The aim is to find the biaxial strain in the (100) plane at which NiPdPt2Si4 (Pm) has a strain normal to the plane of 1.158 %, within 0.200 %. The runs were made with PBE in VASP. For this question the available settings are -2.4, -1.2, +1.2 and +2.4 %. No other values can be computed.

The first run, at +2.4 %, gives -1.816 %. It is known that a crystal that is stretched in a plane usually gets thinner across it. As the value obtained so far is too low, the search moves to -1.2 %, and the result there is 1.175 %. This is within the tolerance of the target, so the search ends after two runs.